# Identifying which of the crystals that contain oxygen meets a set maximum zone-centre phonon frequency without LO shift

Calculations with PET-OMat-S+D3(BJ) in UPET 0.3.1 were run on one candidate at a time to find which of 14 crystals that contain oxygen had a maximum zone-centre phonon frequency without LO shift of 1001.0 cm⁻¹, within 20.0 cm⁻¹. Earlier calculations had already given mean nearest-neighbour distance for every candidate. These values are listed below.

| candidate | mean nearest-neighbour distance (Å) |
|---|---|
| BaTiO3 (R3m) | 2.065 |
| WMoO4 (Cm) | 2.046 |
| In2O3 (R3m) | 2.140 |
| TaNb2BiO10 (P-4) | 1.901 |
| TiO2 (P4_2/nmc) | 1.894 |
| TaNb2PO10 (P-4) | 1.728 |
| BaTiO3 (cubic perovskite) | 2.169 |
| MgZnO2 (P4/mmm) | 2.125 |
| Li2ZrWO6 (R3) | 1.959 |
| InBrO (Pmmn) | 2.333 |
| WSnO5 (I4mm) | 1.882 |
| Sr6GeO8 (Fm-3m) | 2.284 |
| LaAsO4 (I4_1/amd) | 1.839 |
| TaNb2VO10 (Pm) | 1.845 |

The choice was guided by earlier results for crystals that contain oxygen: in most of them, a larger mean nearest-neighbour distance came with a lower maximum zone-centre phonon frequency without LO shift.

Starting with TiO2, the result was 658.1 cm⁻¹. The value was too low. The search moved to a smaller mean nearest-neighbour distance with TaNb2PO10 (1.728 Å), which gave 1016.0 cm⁻¹. With a result within the tolerance around the target of 1001.0 cm⁻¹, this crystal was taken as the match after two runs.